In search of the right biaxial strain in the (0001) plane: the density of Si2Ge3C (P3m1)

At which biaxial strain in the (0001) plane does the density of Si2Ge3C (P3m1) reach 4.22 g/cm³, within 0.01 g/cm³? Calculations with PBE in GPAW 26.7.0 are used to answer this question. Within this study, a crystal can be computed at -1.5, -1, -0.5 and 0 % only.

A first calculation at 0 % yields 4.19 g/cm³.

It is well established that stretching a crystal usually lowers its density. As the current result was too low, the setting -0.5 % was the sensible next choice, and it returned 4.22 g/cm³.

The value is acceptably close to 4.22 g/cm³, and no further runs are required.